In this search, the setting that changes is the thickness of a hydrogen-capped film with (110) faces, and the goal is a band gap of 2.57 eV for SiC (zinc blende), within 0.05 eV. All runs use PBEsol in GPAW. The atomic positions and cell shapes come from an earlier relaxation with PBE, a different method from the one used for the values themselves. It helps to keep in mind that the calculations cover just 4.6, 7.7, 10.8 and 13.9 Å, and nothing beyond these settings.

The search opens at 10.8 Å, with a result of 1.69 eV.

The value is below the target, but from one run we cannot yet tell which way the setting should change. A second run at 7.7 Å gives 1.95 eV.

The result has moved toward the target but has not reached it, so we continue to 4.6 Å and get 2.58 eV.

This result is within the tolerance, which brings the search to an end.

The following table gathers the runs from the account above, from first to last.

```
thickness (Å)  band gap (eV)
10.8                    1.69
7.7                     1.95
4.6                     2.58
```